Crystals with the Heusler structure with a prescribed linear thermal expansion coefficient at 300 K

The search covers 12 crystals with the Heusler structure, with a linear thermal expansion coefficient at 300 K of 9.0 ×10⁻⁶/K, within 0.4 ×10⁻⁶/K, as the aim. One candidate at a time is calculated with PBEsol in VASP 6.6.1. Earlier calculations supply the Debye temperature of the candidates, which the table below collects.

```
candidate  elastic Debye temperature (K)
AlRu2Mo                            437.6
Al2NiRu                            517.2
YInAg2                             224.0
V2RuW                              455.0
Y2ZnHg                             232.2
YInCu2                             299.6
ScNi2Sn                            367.2
VGaFe2                             583.0
NbAlFe2                            597.9
YInAu2                             181.8
ScAlCu2                            416.4
ZrNi2Sn                            328.7
```

Earlier results for crystals with the Heusler structure show that those with a higher Debye temperature mostly have a smaller linear thermal expansion coefficient at 300 K. The choice of candidate follows this rule. The calculation for VGaFe2, taken first, yields 8.2 ×10⁻⁶/K. The result is too low, which points to a lower Debye temperature. The next candidate is therefore Al2NiRu, with a Debye temperature of 517.2 K, and it gives 9.1 ×10⁻⁶/K. This crystal matches the target, and the search ends here.